This search seeks the pressure for which the lattice parameter c of MgZn3O4 (P3m1) equals 20.7730 Å within 0.0300 Å. All runs are MACE-MPA-0+D3(BJ) calculations in MACE 0.3.16. Only the settings 0, 3, 6, 9 and 12 GPa are available for calculation.

Starting at 12 GPa, the result is 20.3360 Å. The last result was too low. The relevant physical fact is that pressure usually shortens the lattice parameters. Accordingly, 9 GPa was chosen next. This run gave 20.4797 Å.

A straight line through the last two runs reaches the target at about 2.9 GPa. The nearest available setting is 3 GPa, which gives 20.7938 Å. The target is met within the tolerance. The search ends with this run.